An electron affinity of 5.1 eV, within 0.1 eV, is to be found among 13 films that contain oxygen. Calculations with PBE+D3 in GPAW are carried out for one candidate at a time. Prior to these calculations, the structures had been relaxed with PBE.

For each candidate, the band gap has already been calculated. The values are given below.

<table>
<tr><th>candidate</th><th>crystal structure</th><th>film</th><th>band gap (eV)</th></tr>
<tr><td>Al2O3(0001)</td><td>R-3c</td><td>17.5 Å</td><td>4.792</td></tr>
<tr><td>Ge2N2O(010)</td><td>Cmc2_1</td><td>11.7 Å</td><td>1.732</td></tr>
<tr><td>ZnSn2O5(001)</td><td>Cmcm</td><td>10.4 Å</td><td>0.635</td></tr>
<tr><td>In2O3(0001)</td><td>R-3c</td><td>4.9 Å</td><td>1.148</td></tr>
<tr><td>ZnSnO3(100)</td><td>C2/m</td><td>10.4 Å</td><td>1.612</td></tr>
<tr><td>ZnBe3O4(010)</td><td>Amm2</td><td>17.0 Å</td><td>2.451</td></tr>
<tr><td>MgO(110)</td><td>rock salt</td><td>6.0 Å</td><td>1.980</td></tr>
<tr><td>SiO2(001)</td><td>–</td><td>7 Å, O at the surface</td><td>3.616</td></tr>
<tr><td>Si2SO3(001)</td><td>–</td><td>7 Å, S at the surface</td><td>2.875</td></tr>
<tr><td>CdSnO3(100)</td><td>C2/m</td><td>17.4 Å</td><td>0.772</td></tr>
<tr><td>Ga2O3(100)</td><td>C2/m</td><td>6.1 Å</td><td>2.035</td></tr>
<tr><td>ZnO(001)</td><td>rock salt</td><td>13.0 Å</td><td>0.701</td></tr>
<tr><td>AlGaO3(0001)</td><td>R-3</td><td>8.9 Å</td><td>3.451</td></tr>
</table>

In earlier results for films that contain oxygen, the electron affinity mostly falls as the band gap rises, a larger band gap going with a smaller electron affinity. This trend guides the selection. The calculation is first performed for Ge2N2O(010), yielding an electron affinity of 4.9 eV. This result is too low, so a crystal with a smaller band gap is taken next: ZnSnO3(100), with a band gap of 1.612 eV. It gives 5.1 eV. This crystal is therefore the one that was sought, and the search ends.